One by one, 15 crystals that contain aluminium can be calculated with HSE06 in VASP. The question is which of them has a minimum direct gap of 2.4 eV, within 0.1 eV. All geometries had first been relaxed with r2SCAN, a different method from the one used here. We already have the mean atomic mass of each crystal, as listed here.

| candidate | mean atomic mass (u) |
|---|---|
| TaAlSn2O6 (Fm-3m) | 54.13 |
| ScAl3C3 (P6_3/mmc) | 23.13 |
| AlIn2Sb2P (I-4m2) | 88.52 |
| AlGaIn2Sb4 (Cm) | 101.67 |
| Sr2NbAlO6 (Fm-3m) | 39.11 |
| Al4C3 (R-3m) | 20.57 |
| AlHgAsSe (R3m) | 95.37 |
| Al2GaInS6 (P-6m2) | 43.09 |
| Al2InAsP2 (Cm) | 50.94 |
| Al2In2AsP3 (Amm2) | 56.43 |
| YAlIn2N4 (Pmm2) | 50.19 |
| AlGaIn2N4 (Pm) | 47.80 |
| AlInSbAs (R3m) | 84.62 |
| BeAl2SiP4 (I-42m) | 26.87 |
| Al3Ga2As5 (I-4m2) | 59.50 |

The search is guided by earlier results for crystals that contain aluminium, in which a higher mean atomic mass usually came with a smaller minimum direct gap. For AlIn2Sb2P, the first candidate, the result is 0.9 eV. That is too low, so the next candidate should have a lower mean atomic mass: YAlIn2N4, at 50.19 u. It gives 1.4 eV. The result is too low. Aiming higher, we pick a candidate with a lower mean atomic mass, namely ScAl3C3 with 23.13 u, and obtain 2.3 eV. The value lies within the tolerance, which makes this crystal the answer to the search.